## Tuning the uniaxial stress of In5As2P3 (Cm) by strain along [010] under uniaxial stress

The question is which strain along [010] under uniaxial stress gives In5As2P3 (Cm) a uniaxial stress of 1.0 GPa, allowing 0.2 GPa. It is settled by r2SCAN calculations in VASP 6.6.1. Of all possible settings, only -2.4, -1.2, +1.2 and +2.4 % are covered by calculations.

Starting at -1.2 % yields -1.1 GPa. It is known that more stretching needs more tensile stress. With the current value too low, the next run uses +2.4 % and yields 2.0 GPa. A straight line through the last two runs reaches the target at about +1.2 %. The nearest available setting is +1.2 %, which gives 1.0 GPa. The run at +1.2 % gives 1.0 GPa, which meets the target. In total three runs were needed.